This search goes through 9 crystals that contain hafnium to find a band gap of 2.52 eV, within 0.20 eV. We calculate the band gap with r2SCAN in the unnamed plane-wave code for one crystal at a time. We know the formation energy of each candidate from earlier calculations, and the table shows these values.

| candidate | formation energy (eV/atom) |
|---|---|
| Hf2V2WMo (C2/m) | −0.1242 |
| Hf2Ti2NbC2N3 (Imm2) | −1.5034 |
| LaHfAlPbO6 (F-43m) | −3.1145 |
| HfPd3 (R-3m) | −0.8742 |
| Y2HfSiO7 (Cm) | −3.6061 |
| Zr2HfSnO8 (I-42m) | −3.2340 |
| HfTiSn2O6 (I4mm) | −2.5392 |
| HfSnO4 (Pmmn) | −2.7201 |
| HfTaC2 (P-3m1) | −0.5160 |

The choice follows a trend from earlier results for crystals that contain hafnium: those with a higher formation energy mostly have a smaller band gap.

Starting with Zr2HfSnO8, we find a band gap of 4.45 eV. The result lies above the target. We therefore turn to HfTiSn2O6, whose formation energy of −2.5392 eV/atom is higher, and obtain 1.82 eV. A linear estimate from the last two results points to a formation energy near −2.7241 eV/atom. The closest remaining candidate is HfSnO4 (−2.7201 eV/atom), which yields 2.63 eV. This crystal is therefore the one the search looks for.